Target: an in-plane stress of -4.27 GPa for Ba2SrTi3O9 (Amm2), within 0.90 GPa. Variable: biaxial strain in the (001) plane. Method: PBEsol in Quantum ESPRESSO 7.5. The set of possible settings is fixed. It consists of -2.4, -1.2, +1.2 and +2.4 %.

A first calculation at +2.4 % yields 7.63 GPa.

Because more stretching needs more tensile stress and the current value is too high, the next setting to try is +1.2 %. This yields 4.07 GPa.

The last two runs define a straight line. It hits the target near -1.6 %. The run at -1.2 %, the nearest setting, gives -4.55 GPa.

This lies within the tolerance. The search ends.